### Selection of a crystal with a target minimum direct gap from crystals of three elements

The target is a minimum direct gap of 2.74 eV, within 0.09 eV, among 14 crystals of three elements. The minimum direct gap is obtained for one candidate at a time from LDA calculations in SIESTA 5.4.2. The crystal structures used here had previously been relaxed with rev-vdW-DF2. The mean atomic mass of each candidate is already known and is listed below.

| candidate | structure | mean atomic mass (u) |
|---|---|---|
| W2Se3S | P-6m2 | 106.1 |
| W2Te3Se | P3m1 | 138.2 |
| AlBN2 | Pmma | 16.5 |
| ZnSnO2 | Cm | 54.0 |
| Al2PN | P-6m2 | 24.7 |
| ScB7N8 | Cmm2 | 14.5 |
| AlB5N6 | Cm | 13.8 |
| Hf2SeS3 | P3m1 | 88.7 |
| MgGeO2 | Cm | 32.2 |
| Ge2As2Te5 | P-3m1 | 103.7 |
| SiSn2S4 | P2_1/c | 56.2 |
| B2SbN3 | C2/m | 30.9 |
| GaAlN2 | Pmma | 31.2 |
| W2Se3S | P3m1 | 106.1 |

For crystals of three elements, earlier results indicate that the minimum direct gap is mostly smaller where the mean atomic mass is higher. The choice of the next candidate follows this.

The first crystal calculated is W2Te3Se, with the result 0.84 eV. With the value too low, MgGeO2 is chosen next for its lower mean atomic mass of 32.2 u. Its result is 1.93 eV. This is too low, so a crystal with a lower mean atomic mass is taken next: AlB5N6, whose mean atomic mass is 13.8 u. It gives 2.75 eV. The result matches the target of 2.74 eV, so this is the crystal that was looked for.